### Which share of Cd replaced by Hg gives LaCd (CsCl type) the wanted density

For LaCd (CsCl type), we look for the share of Cd replaced by Hg at which the density equals 7.3 g/cm³ to within 0.1 g/cm³. Each run uses PBEsol in Quantum ESPRESSO 7.5. Calculations can be done at 0, 33.3, 66.7 and 100 % only, which sets the resolution of the answer.

The search begins at 66.7 %, which gives 9.1 g/cm³.

This is too high, and one run does not show which way to go. A second run at 33.3 % gives 8.1 g/cm³.

A linear estimate from the last two runs puts the target near 7 %. We run at 0 %, the closest available setting, and obtain 7.2 g/cm³.

With this, the target is met and the search is complete.